# Screening of crystals that contain palladium for a target maximum atomic spin moment

The task is to find which of 11 crystals that contain palladium has a maximum atomic spin moment of 2.97 μB, within 0.07 μB. Single-candidate runs with PBEsol in Quantum ESPRESSO are used. The candidates and their volume per atom, taken from earlier calculations:

```
candidate,structure,volume per atom (Å³)
CoNi2Pd,P2/m,11.63
MnPdSi,P-62m,13.23
FeCo2Pd3,Pmm2,12.93
CrPdSb2,P-3m1,19.96
Co2PdPt,Pmmm,12.83
Fe3CoNiPd,Amm2,11.62
NiPd,CsCl type,12.67
MnNiPdPt,Pmmm,13.23
MnCoPd,I4mm,12.57
Co3Ni2Pd,P3m1,11.26
GaCo6PdN2,P4/mmm,10.23
```

Among crystals that contain palladium, a larger volume per atom mostly goes with a larger maximum atomic spin moment, according to earlier results. The choice of the next candidate follows this trend.

The search begins with MnNiPdPt, for which the calculated maximum atomic spin moment is 3.49 μB.

The result is too high. Fe3CoNiPd, with a smaller volume per atom of 11.62 Å³, follows and gives 2.79 μB.

A straight line through the last two results puts the target at a volume per atom of about 12.03 Å³. Of the remaining candidates, CoNi2Pd comes nearest (11.63 Å³). It gives 1.87 μB.

With CoNi2Pd, the result moved away from the target instead of toward it. The volume per atom alone does not decide, and the search is continued. Since the result falls short of the target, the search turns to FeCo2Pd3, whose volume per atom is larger, at 12.93 Å³. Its result is 3.03 μB.

This meets the target within the tolerance, and the search among the crystals ends here.